Of 12 crystals that contain germanium, the aim was to identify one with a minimum direct gap of 2.30 eV, to within 0.10 eV. The minimum direct gap was obtained with TPSS in VASP, candidate by candidate. Prior to these calculations, LDA had been used to relax the crystal structures.

For all candidates, the mean atomic mass had already been established. It is listed below.

```
candidate         mean atomic mass (u)
Hf3Ge3N8 (Pm)                     61.8
GeC (R-3m)                        42.3
WSiGeO6 (P2)                      42.3
SiGeSnO6 (P2)                     35.0
ZrSiGeO6 (P2)                     32.0
ZrGe3O8 (P2/m)                    36.4
SiGeO4 (I4_1md)                   27.5
Ge3N4 (I-43d)                     39.1
Si3Ge3N8 (Pm)                     29.6
GeO2 (rutile)                     34.9
Ge3N4 (P6_3/m)                    39.1
Si14GeSn (P-42m)                  36.5
```

Earlier results for crystals that contain germanium showed that those with a higher mean atomic mass mostly had a smaller minimum direct gap, and this guided the choice of candidates.

For the first candidate, Si3Ge3N8, the calculation gave a minimum direct gap of 3.54 eV.

As the result lay above the target, Ge3N4 (P6_3/m) was taken next for its higher mean atomic mass of 39.1 u, and it gave 2.29 eV.

It was thus the crystal the search had aimed at, and no further candidates were examined.